**Finding the number of layers at which MoSe2 (P6_3/mmc) reaches a chosen minimum direct gap**

We want to find the number of layers at which MoSe2 (P6_3/mmc) has a minimum direct gap of 1.513 eV, within 0.004 eV. The runs are done with PBE+D3(BJ), using VASP. It is worth stating the constraint explicitly: the only settings available for runs are 1, 2, 3 and 5 layers.

Starting at 3 layers, we find 1.491 eV. We are too low, but one run does not show which direction raises the value. A second run at 2 layers gives 1.515 eV. With 1.515 eV at 2 layers, the target is met. In total we needed two runs.